I looked for the share of Sb replaced by Bi that brings the lattice parameter b of Sb2TeSe2 (R3m) to 4.1397 Å, within 0.0060 Å, using r2SCAN+D3(BJ) in the unnamed plane-wave code and trying one setting after another. Bear in mind that the calculations can be set up at 0, 25, 50, 75 and 100 % and at no other settings.

The first setting was 50 %, with a result of 4.1653 Å.

The value was too high. A single run says nothing about the direction, so the second run went to 0 %, where the result was 4.1106 Å.

From a linear estimate based on the last two runs, the target should lie near 27 %, so I went to the nearest available setting, 25 %, and got 4.1357 Å.

Since this lies within the tolerance, the search was complete after three runs.